Searching films that contain aluminium for a given band gap

We look among 9 films that contain aluminium for one whose band gap is 1.71 eV, to within 0.07 eV. Each candidate is calculated separately with PBE in Quantum ESPRESSO 7.5.

From earlier calculations, the mean nearest-neighbour distance of each candidate is already known:

| candidate | crystal structure | film | mean nearest-neighbour distance (Å) |
|---|---|---|---|
| MnAlCoCu(110) | P4mm | 8.3 Å | 2.4737 |
| Al4AuPd(11-20) | R-3m | 6.4 Å | 2.5536 |
| AlInP2(11-20) | R3m | 8.1 Å | 2.4042 |
| TiAl4Mo(100) | P2/m | 12.2 Å | 2.6715 |
| ScAlGaN3(11-20) | P3m1 | 7.6 Å | 2.0127 |
| GaAlN2(100) | Pmn2_1 | 9.5 Å | 1.8716 |
| Al2PN(11-20) | P3m1 | 8.7 Å | 1.9882 |
| Nb2AlC(11-20) | P6_3/mmc | 4.7 Å | 2.2805 |
| AlIn4As2P3(11-20) | R3m | 8.4 Å | 2.5177 |

Among films that contain aluminium, a larger mean nearest-neighbour distance has mostly gone with a smaller band gap in earlier results, so the search uses that. We start with MnAlCoCu(110), which gives 0.00 eV. Below target. Next is GaAlN2(100), with a smaller mean nearest-neighbour distance of 1.8716 Å. Result: 2.32 eV. On a straight line through the last two points, the target needs a mean nearest-neighbour distance of roughly 2.0299 Å. Nearest among those left: ScAlGaN3(11-20), at 2.0127 Å. It gives 0.87 eV. Join the last two results with a straight line and the target falls at a mean nearest-neighbour distance near 1.9310 Å. We take Al2PN(11-20), with 1.9882 Å, and get 1.12 eV. After four runs, the search ends without a match. The rule behind the search, together with the results, puts the mean nearest-neighbour distance of the wanted crystal between 1.8716 Å and 1.9882 Å, and no candidate we have not yet tried lies in that interval. The nearest result was for Al2PN(11-20), with 1.12 eV.